**Screening of crystals that contain fluorine for a chosen longitudinal speed of sound**

This search covers 11 crystals that contain fluorine. It looks for a longitudinal speed of sound of 2.78 km/s, within 0.10 km/s. Each run is a PBEsol calculation in VASP for a single candidate. Earlier calculations give the volume per atom for every candidate. The table lists them.

| candidate | volume per atom (Å³) |
|---|---|
| K2MgF4 (I4/mmm) | 14.7 |
| NaLi2F3 (Immm) | 9.6 |
| CsAlF4 (I-4m2) | 19.1 |
| NaAgAu2F8 (I422) | 14.2 |
| RbClF2 (R-3m) | 19.0 |
| MgAgF3 (cubic perovskite) | 11.9 |
| Li2LuYF8 (I-4) | 11.6 |
| KZnF3 (cubic perovskite) | 13.4 |
| KAsF6 (R-3m) | 14.4 |
| Cs4ClF3 (Pm-3m) | 31.3 |
| Ag2SiF6 (Fm-3m) | 12.3 |

For crystals that contain fluorine, earlier results link the volume per atom to the longitudinal speed of sound. A larger volume per atom mostly means a lower longitudinal speed of sound. Candidates are chosen accordingly.

First, K2MgF4 is tried. Its longitudinal speed of sound is 5.53 km/s. The last result is too high. A crystal with a larger volume per atom is next. This is CsAlF4, with a volume per atom of 19.1 Å³. It gives 2.75 km/s. The tolerance is met. This crystal is the result of the search.